Using UPET 0.3.1 with PET-OMat-S, a series of runs for Sn3Se4S2 (single layer) was made to locate the share of Se replaced by Te that gives a lattice parameter a of 6.651 Å to within 0.020 Å. Runs are restricted to 0, 25, 50, 75 and 100 %.

At 75 %, the initial value is 6.833 Å. One value that is too high does not indicate how the setting should change, so 25 % is tried next and gives 6.685 Å.

Moving in the same direction but further, to 0 %, yields 6.603 Å. Although 6.651 Å falls between the results for the neighbouring settings 0 % and 25 %, neither comes within the tolerance. Of the two, 25 % is closer, giving 6.685 Å. Interpolating linearly between them places the target at about 15 %.